# The electronic permittivity of crystals that contain niobium and the choice of a candidate

Among 12 crystals that contain niobium, one with an electronic permittivity of 2.044 to within 0.200 is sought. Each candidate in turn is calculated with PBE in Quantum ESPRESSO. The band gap of every candidate is known from previous calculations and is collected in the following table.

```
candidate  structure  band gap (eV)
Ba2LuNbO6      Fm-3m           3.01
LiNbO3           R3c           3.52
NaNbO3           R3m           2.45
LiNbS2      P6_3/mmc           0.69
KNbF6       P4_2/mcm           5.46
KNbO3           Amm2           2.22
NbAlO4          Cmmm           1.45
LiNbO2      P6_3/mmc           1.63
NbTl3Se4       I-43m           2.11
KNaNbSbO6      F-43m           2.27
KNbO3            R3m           2.46
Ba2ScNbO6      Fm-3m           2.72
```

For crystals that contain niobium, previous results indicate that the electronic permittivity is mostly lower where the band gap is larger. The search uses this to select candidates.

First, KNbO3 (Amm2) is calculated. Its electronic permittivity comes out as 5.124. The value exceeds the target, so the search moves to a larger band gap, taking LiNbO3 (3.52 eV). Its result is 5.255. The rule of thumb fails for LiNbO3, whose result lies further from the target. Other things besides the band gap matter, and the search continues. To bring the value down, a crystal with a larger band gap is needed. KNbF6, with 5.46 eV, gives 2.046. The search ends with KNbF6, whose value of 2.046 lies within the tolerance, after three runs.